### Pressure as a route to a target net spin moment per atom in HfFe2 (P6_3/mmc)

The pressure is varied until the net spin moment per atom of HfFe2 (P6_3/mmc) comes to 0.84 μB, within 0.02 μB. The runs use LDA (VWN) in FLEUR MaX-R8.1. The structures were relaxed with a different method, PBE, before these calculations. Runs can only be done at 0, 5, 10 and 15 GPa.

Starting at 0 GPa, the calculation gives 0.91 μB. The result of the first run, taken at an end of the available settings, is too high. This leaves the settings on one side only. With 10 GPa, the calculation gives 0.72 μB. A linear estimate from the last two runs points to about 3.7 GPa. The closest setting on offer is 5 GPa. It gives 0.84 μB. That lies within the tolerance around the target of 0.84 μB. The search stops here.

The following table gives each run in sequence, from first to last.

```
pressure (GPa)  net moment per atom (μB)
0                                   0.91
10                                  0.72
5                                   0.84
```